Selecting from crystals that contain lutetium by their band gap

Which of 11 crystals that contain lutetium has a band gap of 1.00 eV, within 0.20 eV? We calculate the band gap for one candidate at a time with PBE in FLEUR.

For every candidate we already know the mean atomic mass, given in the following table.

```
candidate          structure  mean atomic mass (u)
LaLu2YO6              P4/mmm                 67.38
Lu2AlGaO6                 R3                 54.26
LuZrAu2Pt2                Cm                175.05
LuGaO3                   R32                 58.54
LuFePt                  Imma                141.97
Lu2Al3N5                Immm                 50.09
LuScN2                  C2/m                 61.98
LuScO3                   R32                 53.58
LuAl7Au3                R-3c                 86.80
Lu3ScS4                Pm-3m                 87.26
LaLuO3      cubic perovskite                 72.38
```

Earlier results for crystals that contain lutetium show that those with a higher mean atomic mass mostly have a smaller band gap, and we use this to guide the choice.

For the first candidate, LuAl7Au3, the calculation gives 0.00 eV. Since this falls short, the next candidate should have a lower mean atomic mass. We take LuScN2, with 61.98 u, and get 0.00 eV. The result is below the target, so we pick a crystal with a lower mean atomic mass. Lu2Al3N5, at 50.09 u, gives 1.09 eV. The value agrees with the target within the tolerance, and the search is complete after three runs.